Search over the biaxial strain in the (0001) plane for a specified mean nearest-neighbour distance in WMoSi2C4 (P3m1)

At what biaxial strain in the (0001) plane does the mean nearest-neighbour distance of WMoSi2C4 (P3m1) reach 1.911 Å, to within 0.001 Å? This is answered with a series of PBEsol calculations in GPAW 26.7.0. Runs are possible at -1, -0.5, 0, +0.5 and +1 % and at no other setting.

Starting at 0 % gives a value of 1.918 Å.

Because stretching a crystal usually moves its atoms apart and the current value is too high, the workflow selects -1 % as the next setting. It returns 1.911 Å. That is within the tolerance of the target value, and no further runs are needed.